# Finding the biaxial strain in the (110) plane at which SnTe (rock salt) reaches a target volume per atom

Using UPET with PET-MAD-S 1.6, runs at several settings were made to find the biaxial strain in the (110) plane at which the volume per atom of SnTe (rock salt) is 33.421 Å³, within 0.080 Å³. Only the settings -2, -1, 0, +1 and +2 % were available for the runs.

Starting at -2 %, the calculation returns 31.792 Å³. It is known that stretching a crystal usually gives it more volume. As the current value was too low, this pointed towards 0 %, and that run returned 32.592 Å³. Drawing a straight line through the last two results, the target would be reached at about +2.1 %. The closest setting available is +2 %, and it gives 33.416 Å³. As this falls within the allowed deviation from 33.421 Å³, the search stopped here, having taken three runs in total.

For reference, every run from this search is collected in the following table, in the order they were made.

```json
[
  {"strain (%)": -2, "volume per atom (Å³)": 31.792},
  {"strain (%)": 0, "volume per atom (Å³)": 32.592},
  {"strain (%)": 2, "volume per atom (Å³)": 33.416}
]
```